Among 12 crystals that contain zinc, one with a Young's modulus of 20.07 GPa, within 4.00 GPa, is to be found. Candidates are calculated one at a time with MACE-MPA-0 in MACE. The candidates and their mean nearest-neighbour distance, taken from earlier calculations:

| candidate | structure | mean nearest-neighbour distance (Å) |
|---|---|---|
| MgZn4CdTe6 | C2 | 2.71 |
| TaZn2SbAs4 | Pmm2 | 2.52 |
| Mg5ZnS6 | Cmmm | 2.59 |
| ZnBe3O4 | I-42m | 1.71 |
| ZnFe2Se4 | spinel | 2.42 |
| Mg2ZnGeO4 | P2/m | 2.15 |
| Zn3Cu2O5 | R3m | 1.99 |
| MgZnSe2 | R3m | 2.52 |
| Zn2CdHgS4 | P-42m | 2.43 |
| ZnSiBi2 | P4/mmm | 3.14 |
| Mg2Zn2TeS3 | Amm2 | 2.45 |
| Mg2ZnCdW4O16 | C2 | 1.93 |

Earlier results for crystals that contain zinc show that those with a larger mean nearest-neighbour distance mostly have a lower Young's modulus. This was used to guide the choice.

1. A first calculation, for ZnBe3O4, gives 257.05 GPa.
2. Too high. Next comes ZnSiBi2, whose mean nearest-neighbour distance is larger (3.14 Å). Result: 18.84 GPa.

This crystal matches the target, so the search is stopped. Total: two runs.